Here we search for the share of Zn replaced by Mg at which the linear thermal expansion coefficient at 300 K of ZnO (zinc blende) equals 3.49 ×10⁻⁶/K to within 0.09 ×10⁻⁶/K, using PBEsol in VASP. The settings we can compute are limited to 0, 25, 50, 75 and 100 %.

The first run, at 75 %, gives 4.88 ×10⁻⁶/K. This is above the target, and one point is not enough to show which way to move. A second run at 100 % gives 5.24 ×10⁻⁶/K. This went in the wrong direction, so we switch to 25 % on the other side, which gives 3.91 ×10⁻⁶/K. From a straight line through the two latest points, the target should lie near 1 %. At 0 %, the nearest available setting, we get 3.49 ×10⁻⁶/K. This meets the target of 3.49 ×10⁻⁶/K within the tolerance, so no further runs are needed.

The table below lists every run from this section in the order it was carried out.

| share replaced (%) | linear thermal expansion at 300 K (×10⁻⁶/K) |
|---|---|
| 75 | 4.88 |
| 100 | 5.24 |
| 25 | 3.91 |
| 0 | 3.49 |